## The strain along [010] under uniaxial stress at which AlCl3 (C2/m) attains a given uniaxial stress

The task is to find the strain along [010] under uniaxial stress that brings the uniaxial stress of AlCl3 (C2/m) to 0.304 GPa, within 0.070 GPa, with PET-OMAD-S+D3(BJ) calculations in UPET 0.3.1. No settings other than -1, -0.5, +0.5 and +1 % were accessible to the calculations.

The initial run at -1 % yields -0.749 GPa.

Since more stretching needs more tensile stress and the present value is too low, +0.5 % is the natural next setting. It yields 0.335 GPa.

This is close enough to the target, and two runs suffice.

Interpolation between the runs puts exactly 0.304 GPa at about +0.457 %.